## Mean nearest-neighbour distance of PtSe2 (CdI2 type) tuned by share of Se replaced by Te

Calculations with r2SCAN+D3(BJ) in the unnamed code were used to find the share of Se replaced by Te that brought the mean nearest-neighbour distance of PtSe2 (CdI2 type) to 2.6968 Å, within 0.0090 Å. We could run the calculations at 0, 16.7, 66.7, 83.3 and 100 %, and at no other settings.

A first calculation at 16.7 % gave 2.5330 Å. Too low. With only one point the direction was not known, so a second run followed at 66.7 %, giving 2.6212 Å.

Since the last step had not gone far enough, the next run went further, to 83.3 %, and gave 2.6406 Å. Right direction, too short a step. Continued to 100 %: 2.6999 Å. That met the target within the tolerance. The search was closed after four runs.